This search asks at which biaxial strain in the (100) plane Si2N2O (Cmc2_1) reaches a minimum direct gap of 4.569 eV, within 0.020 eV. VASP with PBEsol supplies the values. Only the settings 0, +1, +2 and +3 % are available for a run, and the search stays within them.

We start at 0 % and obtain 4.936 eV.
The search starts at the end of the available range, but the value there is too high. As a result, every remaining candidate lies on one side, and +1 % comes next. It yields 4.831 eV.
A straight line through the last two runs reaches the target at about +3.5 %. The nearest available setting is +3 %, and it gives 4.573 eV.
The search ends here, since the result matches 4.569 eV within the tolerance.